Our goal was a density of 5.57 g/cm³, within 0.01 g/cm³, for GaInSe2 (R3m). The question was which biaxial strain in the (0001) plane gave this, and we found out by calculation with LDA in CP2K. We could only run calculations at -2.4, -1.6, -0.8 and 0 %, so we limited the search to these settings.

At 0 %, the first calculation gave 5.52 g/cm³. We were too low at this stage. Since stretching a crystal usually lowers its density, we moved to −1.6 %, on the side that should correct this. That run gave 5.63 g/cm³. The last two runs defined a straight line, which met the target at about −0.73 %. We chose −0.8 % as the nearest setting, and it gave 5.57 g/cm³. That result fell within the tolerance of the target, and we ended the search after three runs.

The runs described so far are gathered in the following table, in the order in which they were done.

| strain (%) | density (g/cm³) |
|---|---|
| 0 | 5.52 |
| −1.6 | 5.63 |
| −0.8 | 5.57 |